With PET-MAD-S 1.6 in UPET, the longitudinal speed of sound of 13 crystals of space group Pm is calculated in turn to find one within 0.200 km/s of 4.373 km/s.

The candidates and their known mean atomic mass are as follows:

| candidate | mean atomic mass (u) |
|---|---|
| Ga2In2SbAs2P | 84.0 |
| Sc2Sb2Te5Se | 105.0 |
| Lu4AlGaIn4N10 | 69.8 |
| Zr5HfN4 | 69.1 |
| Ti3VB4 | 29.7 |
| Zr4GeBi7 | 158.4 |
| TaNbW2Si6Ge2 | 79.6 |
| Ga6Sb3As2P | 80.4 |
| GaAl3N4 | 25.8 |
| TiNb2MoS8 | 48.8 |
| Al6As5P | 47.3 |
| Ti2V2Si3Ge | 44.3 |
| Y2Sc3Al2InN8 | 37.1 |

For crystals of space group Pm, earlier results link a higher mean atomic mass to lower values of longitudinal speed of sound in most cases, which guides the choice of candidate.

1. Calculated first, Y2Sc3Al2InN8 gives 8.018 km/s.
2. This is more than the target, which points toward a higher mean atomic mass. Sc2Sb2Te5Se, with 105.0 u, gives 3.081 km/s.
3. Through the last two results, a straight line meets the target near a mean atomic mass of 87.2 u. Ga2In2SbAs2P, with 84.0 u, is closest of those left and gives 4.303 km/s.

The search therefore ends here with the crystal sought.